**Which of the crystals that contain palladium has the wanted maximum atomic spin moment?**

Here the question is which of 9 crystals that contain palladium reaches a maximum atomic spin moment of 2.8 μB, give or take 0.2 μB. The maximum atomic spin moment is computed for one candidate at a time, with PBE+U in VASP 6.6.1. From earlier calculations we already know the volume per atom of every candidate, as the following table shows.

```
candidate   structure  volume per atom (Å³)
CrPd2O4        spinel                 12.18
Gd2Pd2Bi       P4/mbm                 23.79
Na3MnPdO4        Cmcm                 15.11
Eu3Pd7C2         R-3m                 17.64
Co5PdO8          R-3m                 10.72
Gd2Pd7Si3      P6/mmm                 17.59
Eu2PdSi3       P6/mmm                 22.46
EuSc2PdSi3       Pnma                 19.27
K2CrPd3O6        R-3m                 16.71
```

Among crystals that contain palladium, a larger volume per atom has mostly gone with a larger maximum atomic spin moment in earlier results. This guides which candidate to try next.

The search begins with Na3MnPdO4, for which the maximum atomic spin moment is 3.8 μB. Since the result is above the target, the next candidate should have a smaller volume per atom. We choose CrPd2O4 (12.18 Å³), which gives 3.5 μB. The value is too high. Co5PdO8, whose volume per atom is smaller at 10.72 Å³, comes next and gives 2.7 μB. With this result inside the tolerance, the search stops here, after three runs.